One candidate at a time, rev-vdW-DF2 calculations in VASP give the formation energy of 10 crystals that contain molybdenum, with the aim of reaching -0.792 eV/atom within 0.070 eV/atom. The following table lists the volume per atom of each candidate, taken from earlier calculations.

```
candidate         volume per atom (Å³)
VWMo2O8 (Pmm2)                   11.25
MoO3 (P2_1/m)                    12.75
WMo3O12 (Amm2)                   12.73
VMo3Te4Se4 (Cm)                  22.66
WMoSe2S2 (P3m1)                  19.14
MoPbSe2S2 (Cm)                   22.82
MoGeSe2S2 (Cm)                   21.03
Zr2WMoSe8 (Pmm2)                 22.55
PtMoS4 (P2/m)                    18.56
WMoTeSe3 (C2/m)                  21.79
```

The search is guided by earlier results for crystals that contain molybdenum, in which those with a larger volume per atom mostly also have a higher formation energy.

1. The search starts with WMoTeSe3, which gives a formation energy of -0.493 eV/atom.
2. With the value too high, a candidate with a smaller volume per atom follows. WMoSe2S2, whose volume per atom is 19.14 Å³, gives -0.798 eV/atom.

This is the crystal sought, since its result meets the target of -0.792 eV/atom.